Task: tune the pressure until ZnH6C2 (P2_1/c) has a minimum direct gap of 7.27 eV, within 0.02 eV. All runs are DD-RSH-CAM in VASP. All geometries had been relaxed with r2SCAN+D3(BJ) before this step. The available settings are limited to 0, 0.5, 1 and 2 GPa, and the answer must be sought among these.

The first run, at 0 GPa, gives 7.40 eV. Since the first run already used an extreme setting and its value was too high, the search can only move one way. 0.5 GPa is next and gives 7.28 eV. This falls within the tolerance of the target, and the search ends after two runs.